We search 12 crystals of space group P3m1 for one with an elastic constant C44 of 36.9 GPa, give or take 2.0 GPa, running PET-OMat-S in UPET 0.3.1 for one candidate at a time.

The table lists the mean nearest-neighbour distance of every candidate, taken from earlier calculations.

| candidate | mean nearest-neighbour distance (Å) |
|---|---|
| Ga2InB3N6 | 1.7051 |
| GaIn2AsN2 | 2.2308 |
| CoNiPd | 2.5049 |
| Al4Ga4Sb5As3 | 2.5786 |
| Cu2AgRh | 2.6019 |
| Sr2SbCl | 3.0790 |
| Be2HgTe2S | 2.3627 |
| TiTaC | 2.1551 |
| InAu2SnSb | 2.8474 |
| Si3Ge5Sn3C | 2.3992 |
| In3NiPd | 2.7176 |
| Mg3Cd3TeS5 | 2.5259 |

For crystals of space group P3m1, earlier results link a larger mean nearest-neighbour distance to a lower elastic constant C44 in most cases. That guides which candidate comes next. First candidate: Sr2SbCl. Its elastic constant C44 comes out at 3.6 GPa. That is too low, so we move to a crystal with a smaller mean nearest-neighbour distance: Cu2AgRh, at 2.6019 Å. It gives 36.5 GPa. This is the crystal we want, and the search ends.